The task is to find the biaxial strain in the (001) plane at which Zn3As2 (Ia-3) has a volume per atom of 21.57 Å³, within 0.04 Å³. The runs use PBE in VASP. Runs can be made only at -2, -1, 0, +1 and +2 %. Settings in between cannot be run.

The search begins at 0 %, with a result of 21.21 Å³. Because stretching a crystal usually gives it more volume and the current value is too low, the next setting to try is +1 %. This yields 21.40 Å³. From the last two runs, a straight line puts the target at about +1.9 %. At +2 % the value is 21.56 Å³. The result is close enough to the target 21.57 Å³. No further run is needed.